## What thickness of a hydrogen-capped film with (110) faces gives SiSn (zinc blende) the band gap we want?

We want the thickness of a hydrogen-capped film with (110) faces at which SiSn (zinc blende) has a band gap of 1.53 eV, to within 0.05 eV, and we find it with HSE06@PBE calculations in GPAW. The structures themselves were not relaxed in these calculations. That step had been done earlier with PBE. Only 4.3, 6.4, 8.6 and 10.7 Å are available as settings for the runs.

The first run, at 6.4 Å, gives 1.97 eV. The value is above the target, and it is not yet clear which way the setting should change. At 4.3 Å the result is 2.55 eV. Moving that way took the value away from the target. On the other side, at 8.6 Å, the run gives 1.73 eV. This is closer, but not there yet. The next run goes further, to 10.7 Å, and gives 1.52 eV. That is within the tolerance, so the search ends here after four runs.